### Selection from crystals of three elements by density

Among 13 crystals of three elements, one with a density of 10.7 g/cm³, within 0.3 g/cm³, was to be found. Candidates were calculated one at a time with PET-OMAD-S in UPET. The mean atomic mass is already known for every candidate and is listed below:

```
candidate     structure  mean atomic mass (u)
Ga3AlAs4           P3m1                 66.98
Mg4CdAg5         P4/mmm                 74.90
GaHO2            Pmn2_1                 25.68
Nb4C3N            Pm-3m                 52.71
InCuAg2           I-4m2                 98.53
Hf2NbN2             R3m                 95.58
GeSb2Se4          I-4m2                 90.29
InBi3N4          I4/mmm                 99.72
LiAlC      half-Heusler                 15.31
LiZnPt6          P4/mmm                155.35
ZnIn2S4          spinel                 60.47
ZnGa3N4           P-43m                 41.32
Al2Ga3P5            R3m                 41.80
```

In the search, use was made of earlier results for crystals of three elements, which show that a higher density is mostly found together with a higher mean atomic mass.

1. First, LiAlC was calculated, with a result of 2.6 g/cm³.
2. Too low a result was obtained, and the next candidate, GeSb2Se4, was picked for its higher mean atomic mass of 90.29 u. Its result is 5.9 g/cm³.
3. To bring the result up, LiZnPt6 was taken next, as its mean atomic mass of 155.35 u is higher. It gave 18.1 g/cm³.
4. From a straight line through the last two results, a mean atomic mass of about 115.89 u would be needed. InBi3N4, with 99.72 u, is the closest of those left and gave 10.7 g/cm³.

This agrees with the target of 10.7 g/cm³ within the tolerance, and the search was concluded with this crystal. In total, four runs were made.